**Finding the biaxial strain in the (001) plane that gives Cd3Te2Se (Imm2) a chosen mean nearest-neighbour distance**

Our target is a mean nearest-neighbour distance of 2.7023 Å for Cd3Te2Se (Imm2), within 0.0006 Å. We vary the biaxial strain in the (001) plane and calculate each setting with PBEsol in VASP. Runs are available at 0, +0.75, +1.5 and +2.25 % and at no other setting, so the answer must be one of these.

We begin at 0 %, which gives 2.6985 Å. So far the result is too low. We know that stretching a crystal usually moves its atoms apart. This points us to +1.5 %, and the run there gives 2.7062 Å. A straight line through the last two runs reaches the target at about +0.74 %. The nearest available setting is +0.75 %, which gives 2.7023 Å. We are now within the tolerance, so no further run is needed. The search takes three runs in total.